The question is at which biaxial strain in the (111) plane the density of Sn4Se3S (Pm-3m) reaches 5.617 g/cm³, within 0.006 g/cm³. We answer it with SevenNet-0 calculations in SevenNet. Only 0, +1.2, +2.4 and +3.6 % are possible settings for a run here.

The first run, at 0 %, gives 5.695 g/cm³.

The current value is too high, and stretching a crystal usually lowers its density. So the next run uses +2.4 %. The result is 5.615 g/cm³. This is close enough to 5.617 g/cm³, within the tolerance. The search ends after two runs.